At which share of N replaced by As does the lattice parameter a of BN (zinc blende) come to 3.97 Å, within 0.06 Å? This question is answered here with rev-vdW-DF2 calculations in CP2K. Only the settings 0, 25, 50, 75 and 100 % were available for the runs.

A first run was made at 75 % and gave 4.53 Å. This value is higher than the target, and to find out which way to go a second run was made at 100 %, which gives 4.81 Å. From a linear estimate based on the last two runs, the target should be reached at about 25 %. Running at the nearest available setting, 25 %, gives 3.97 Å. Since this result lies within the tolerance, the search was complete after three runs.